The question is which of 11 crystals of space group I4/mmm has a formation energy of -1.259 eV/atom, within 0.030 eV/atom. I calculated the formation energy for one candidate at a time, with rVV10 in the unnamed plane-wave code. I looked up the volume per atom for each candidate in earlier calculations. The table below lists them.

| candidate | volume per atom (Å³) |
|---|---|
| Au5HI4 | 31.87 |
| BaMg2Ge2 | 25.51 |
| Ti2Te2C | 23.03 |
| CoPd5I2 | 20.80 |
| Ta5Te2 | 21.94 |
| Tl4BiSb3 | 31.51 |
| Au5HCl4 | 24.35 |
| Ti2CS2 | 17.94 |
| Ti2CO2 | 12.86 |
| Au5HBr4 | 27.46 |
| Ti2Se2C | 19.81 |

Earlier results for crystals of space group I4/mmm show that those with a larger volume per atom mostly have a higher formation energy. I used that to choose among the candidates.

The first candidate is CoPd5I2. Its formation energy comes out as -0.119 eV/atom.

Too high, so I picked Ti2CO2, whose volume per atom is smaller at 12.86 Å³. Its result is -1.276 eV/atom.

So this is the crystal that meets -1.259 eV/atom.